Calculations with Quantum ESPRESSO at the PBEsol level are used to find the thickness of a film with (11-20) faces at which ZrNbC2 (R-3m) has a work function of 3.56 eV ± 0.01 eV. No runs are provided outside the set 4.8, 6.4, 8 and 9.6 Å.

The search starts at 4.8 Å, which gives 3.73 eV. The search started at an end of the setting range. That run gave a value above the target, so the remaining candidates all lie on one side of it. 8 Å is next and gives 3.58 eV. Continuing in the same direction, the run at 9.6 Å gives 3.56 eV. This value meets the target within the tolerance, and the search is finished after three runs.